The question is which of 8 crystals that contain oxygen reaches a density of 7.023 g/cm³, to within 0.100 g/cm³. Each candidate is calculated separately with PBEsol+D3(BJ)+ATM, using GPAW. For every candidate, the mean atomic mass is already known. It is listed in the table below.

| candidate | structure | mean atomic mass (u) |
|---|---|---|
| CuO | Cccm | 40 |
| Ti2O | CdI2 type | 37 |
| CdO2 | CdI2 type | 48 |
| TiO | WC type | 32 |
| NiO | rock salt | 37 |
| KAlO3 | cubic perovskite | 23 |
| HfPbO3 | cubic perovskite | 87 |
| BaPbO3 | cubic perovskite | 79 |

Among crystals that contain oxygen, a higher mean atomic mass mostly goes with a higher density, as earlier results show. We use this to choose among the candidates.

The first calculation is for CuO and gives 6.231 g/cm³. This is too low, so the next candidate should have a higher mean atomic mass. We take CdO2, whose mean atomic mass is 48 u. It gives 7.018 g/cm³. No further crystals need to be checked, because this result is within the tolerance. This crystal is the one that was looked for.